Task: find the biaxial strain in the (001) plane at which the strain normal to the plane of Cd4Te2SeS (Pm) reached -1.308 %, within 0.300 %. Calculations were run with PBEsol in VASP. Only the settings -2.4, -1.2, +1.2 and +2.4 % were available for runs.

Run 1 was made at -2.4 % and gave 2.705 %.
So far the result was too high. It is known that a crystal that is stretched in a plane usually gets thinner across it. On that basis +1.2 % was chosen next. It gave -1.333 %.
This result was close enough to the target of -1.308 %, within the tolerance, and the search was finished.